## Finding the share of Se replaced by Te that gives CdSe (zinc blende) a desired maximum zone-centre vibration frequency

We next determine the share of Se replaced by Te that gives CdSe (zinc blende) a maximum zone-centre vibration frequency of 135 cm⁻¹, within 2 cm⁻¹, through a series of PBE calculations in GPAW 26.7.0. Runs are available at 0, 25, 50, 75 and 100 % and at no other settings.

Our first calculation was done at 0 %. It yields 170 cm⁻¹. Because the first run was already at a limit of the range and came out too high, the remaining choices all fall on one side. 50 % was next in line and produced 160 cm⁻¹. Since the previous step had not gone far enough, we moved further in the same direction, to 75 %, which gives 153 cm⁻¹. The result moved toward the target without reaching it, so the next run goes further, to 100 %. It yields 136 cm⁻¹. The result falls within the tolerance, so this setting is the one we keep.

For reference, every run discussed so far is collected below in the order it was made.

| share replaced (%) | max. vibration at Γ (cm⁻¹) |
|---|---|
| 0 | 170 |
| 50 | 160 |
| 75 | 153 |
| 100 | 136 |